We want the pressure at which ZrHf2SnO8 (Cmmm) has a band gap of 2.86 eV. A deviation of up to 0.01 eV is acceptable. The calculations use PBE in VASP. The calculations are limited to the settings 0, 1.5, 3 and 6 GPa.

At 0 GPa, the calculation gives 2.70 eV. A first result below the target at the outermost setting leaves only one direction open. The search therefore turns to 1.5 GPa and finds 2.74 eV.

The linear estimate is 6.0 GPa. Of the available settings, 6 GPa is nearest. It yields 2.87 eV. The tolerance is met. The search took three runs.